Question: at which pressure does the mean nearest-neighbour distance of TiSnPb2O6 (Fm-3m) reach 2.144 Å, within 0.001 Å? We answer this with SevenNet-0+D3(BJ) calculations in SevenNet. Runs are only possible at 0, 1.5, 3, 4.5 and 6 GPa.

Run 1 is at 0 GPa and gives 2.150 Å. The last result is too high. The relevant physics is that pressure usually brings the atoms closer together. 3 GPa lies on the side this suggests. Its result is 2.138 Å.

A straight line through the last two points hits the target near 1.5 GPa. Running at 1.5 GPa, the closest setting, gives 2.144 Å. This value is close enough to the target of 2.144 Å. The search took three runs.